# Screening crystals that contain selenium for a target effective electron mass

The search covers 12 crystals that contain selenium and looks for an effective electron mass of 0.315 mₑ within 0.020 mₑ. Each candidate is calculated in turn with PW91 in SIESTA.

From earlier calculations, the candidates have the following values of minimum direct gap:

| candidate | structure | minimum direct gap (eV) |
|---|---|---|
| MgCd4Te2Se3 | R3m | 0.36 |
| Cd6SeS5 | P3m1 | 0.86 |
| MgCd4SeS4 | R3m | 0.95 |
| Mg3Hg2SeS4 | R3m | 0.52 |
| GeSe4C | Cc | 1.09 |
| Rb2Se | antifluorite | 2.29 |
| Pb6SeS5 | P-6m2 | 1.36 |
| Na2Se | antifluorite | 2.10 |
| Mg3TeSeS | P3m1 | 1.48 |
| Cd4Te3Se | Cm | 0.45 |
| RbAuSe | Cmcm | 2.00 |
| Cs2Rb2Se3S3 | Cm | 0.98 |

Within crystals that contain selenium, candidates with a larger minimum direct gap have mostly shown a larger effective electron mass in earlier results, which directs the selection.

The first candidate is Na2Se, with an effective electron mass of 0.242 mₑ.

The result lies below the target, so the search moves to a larger minimum direct gap. Rb2Se, at 2.29 eV, gives 0.329 mₑ.

This crystal is the match, found after two runs.